# Strain along [0001] under uniaxial stress as a control parameter for the volume per atom of Al3Ni2 (P-3m1)

Calculations with PBEsol in VASP are used to locate the strain along [0001] under uniaxial stress at which Al3Ni2 (P-3m1) has a volume per atom of 13.58 Å³, within 0.01 Å³. Calculations are available only at 0, +1, +2 and +3 %.

The initial run is made at 0 % and gives 13.49 Å³.

It is known that stretching a crystal usually gives it more volume. Given a result that is too low, the search continued with +2 %, which gave 13.66 Å³.

A straight line through the previous two results crosses the target at about +1.1 %. Taking the nearest available setting, +1 %, yields 13.58 Å³.

This meets the target 13.58 Å³ within the tolerance, and no further run is needed.